### Matching a wanted elastic constant C11 among crystals of space group P4/mmm

Goal: find which of 12 crystals of space group P4/mmm has an elastic constant C11 of 310.0 GPa, within 10.0 GPa. Candidates are calculated one at a time with PET-OMAD-S in UPET 0.3.1.

The table lists the mean nearest-neighbour distance of each candidate as obtained in earlier calculations.

```
candidate  mean nearest-neighbour distance (Å)
LuYIn6                                  3.1985
Li6MgZn                                 2.8100
VPt                                     2.6677
TiRu6W                                  2.6865
Cs2InAgI6                               3.1204
BaSrZr2O6                               2.2405
Ti2TaRu3                                2.6562
HgSnSe2                                 2.8801
LaMg4Si3                                2.6927
MgZr2IN3                                2.2923
La6MgSi                                 3.3578
CaPbTe2                                 3.1905
```

The choice is guided by earlier results for crystals of space group P4/mmm: there, a larger mean nearest-neighbour distance mostly means a lower elastic constant C11. We start with MgZr2IN3. Its elastic constant C11 comes out as 299.3 GPa. The value falls short, so we choose a smaller mean nearest-neighbour distance. BaSrZr2O6, with 2.2405 Å, gives 314.3 GPa. The target of 310.0 GPa is met, and the search ends with this crystal.